We require the share of N replaced by P that brings the bulk modulus of AlN (zinc blende) to 157.59 GPa (tolerance 5.00 GPa). Runs were made with UPET 0.3.1 at the PET-OMat-S level. Runs are limited to 0, 25, 50, 75 and 100 %, and no intermediate settings are available.

The first run, at 0 %, gives 190.17 GPa. Because the first setting was at the edge of the range and its value was too high, the remaining settings all lie in one direction. 25 % follows and returns 154.66 GPa.

This meets the target of 157.59 GPa within tolerance. The search is complete after two runs. Interpolation between the runs suggests that 157.59 GPa exactly corresponds to about 22.9 %.